Finding the pressure that gives C (P6_3/mmc) a chosen mean nearest-neighbour distance

Using VASP with PBEsol, we search for the pressure at which the mean nearest-neighbour distance of C (P6_3/mmc) equals 1.531 Å within 0.001 Å. The runs are restricted to 0, 2, 4, 6 and 8 GPa, and no other settings can be used.

The first run, at 0 GPa, gives 1.536 Å.

The value so far is too high. Since pressure usually brings the atoms closer together, the next setting should be 4 GPa, which gives 1.531 Å. The target of 1.531 Å is met within the tolerance, and the search ends here.